# Tuning the minimum direct gap of BeO (wurtzite) through the strain along [0001] under uniaxial stress

For BeO (wurtzite), the strain along [0001] under uniaxial stress is varied until the minimum direct gap reaches 7.546 eV within 0.006 eV. Each run is a PBEsol calculation in Quantum ESPRESSO. No values are stored for settings other than -1.6, -0.8, 0, +0.8 and +1.6 %.

Starting at +0.8 % gives a value of 7.472 eV.

This is too low, and one run does not show which way to go, so a second run follows at +1.6 %. It gives 7.378 eV.

Following a straight line through the last two points, the target should be reached near +0.17 %. At 0 %, the closest available setting, the result is 7.523 eV.

Since the direction was right but the step too small, −0.8 % comes next, with 7.544 eV.

This is within the tolerance, so the search ends here.